Using PBEsol in the unnamed plane-wave code, I searched 11 crystals that contain aluminium for a maximum zone-centre phonon frequency without LO shift of 783.9 cm⁻¹, within 20.0 cm⁻¹, one calculation at a time.

Earlier calculations already give the mean nearest-neighbour distance of each candidate, and I have collected them in the table below.

```json
[
  {"candidate": "AlGa4P5", "structure": "I-4m2", "mean nearest-neighbour distance (Å)": 2.36},
  {"candidate": "AlGa2BN4", "structure": "Cm", "mean nearest-neighbour distance (Å)": 1.74},
  {"candidate": "GaAlSb2", "structure": "C222", "mean nearest-neighbour distance (Å)": 2.81},
  {"candidate": "Al4Co3Ni2Ru3", "structure": "P2/m", "mean nearest-neighbour distance (Å)": 2.45},
  {"candidate": "Al3AuRu2", "structure": "P4/mmm", "mean nearest-neighbour distance (Å)": 2.57},
  {"candidate": "AlP", "structure": "wurtzite", "mean nearest-neighbour distance (Å)": 2.37},
  {"candidate": "LaAl2FeO6", "structure": "I-42m", "mean nearest-neighbour distance (Å)": 1.96},
  {"candidate": "Al2SbAs", "structure": "Pmn2_1", "mean nearest-neighbour distance (Å)": 2.51},
  {"candidate": "AlInP2", "structure": "Pmc2_1", "mean nearest-neighbour distance (Å)": 2.41},
  {"candidate": "AlGa2In3P6", "structure": "P31m", "mean nearest-neighbour distance (Å)": 2.41},
  {"candidate": "Ti5AlSb2", "structure": "I4/mcm", "mean nearest-neighbour distance (Å)": 2.69}
]
```

In earlier results for crystals that contain aluminium, a larger mean nearest-neighbour distance is mostly paired with a lower maximum zone-centre phonon frequency without LO shift. I used that pattern to decide which candidate to try.

The search opens with AlGa2BN4, whose maximum zone-centre phonon frequency without LO shift turns out to be 813.8 cm⁻¹.

That is too high, so next comes a crystal with a larger mean nearest-neighbour distance: LaAl2FeO6, with 1.96 Å. It gives 770.9 cm⁻¹.

With this, the search is over: this crystal is the one I was after.